Search among films that contain germanium for a given electron affinity

The aim is to find which of 12 films that contain germanium has an electron affinity of 6.23 eV, within 0.10 eV. The electron affinity is calculated for one candidate at a time with PBE in GPAW. The table lists the mean nearest-neighbour distance of each candidate, taken from earlier calculations.

| candidate | crystal structure | film | mean nearest-neighbour distance (Å) |
|---|---|---|---|
| NaGeN(11-20) | P6_3mc | 4.7 Å | 2.03 |
| Si3GeC2(100) | Imm2 | 8.1 Å | 1.96 |
| GeSn2C(11-20) | R3m | 7.9 Å | 2.30 |
| Li2MgGe2Sn(11-20) | R3m | 4.5 Å | 2.68 |
| GeTe(100) | Pnma | 12.0 Å | 2.77 |
| Ge5Te3SeS(010) | Cm | 4.1 Å | 2.63 |
| TiPtGe(110) | half-Heusler | 10.6 Å | 2.54 |
| Si6GeC(11-20) | P3m1 | 3.7 Å | 2.13 |
| GeSnO4(001) | P2/c | 10.1 Å | 1.91 |
| Ge3C(11-20) | R3m | 7.3 Å | 2.11 |
| ZrGeO4(100) | Cmmm | 6.6 Å | 1.90 |
| ZnGeAs2(110) | I-42d | 6.1 Å | 2.44 |

The candidates are films that contain germanium. For such films that contain germanium, earlier results link a larger mean nearest-neighbour distance with a smaller electron affinity in most cases. The choice relies on this link.

1. Si3GeC2(100) is calculated first and gives 4.89 eV.
2. Below target. Next is ZrGeO4(100), chosen for its smaller mean nearest-neighbour distance (1.90 Å), with the result 6.23 eV.

This is within the tolerance. The search ends after two runs with this crystal.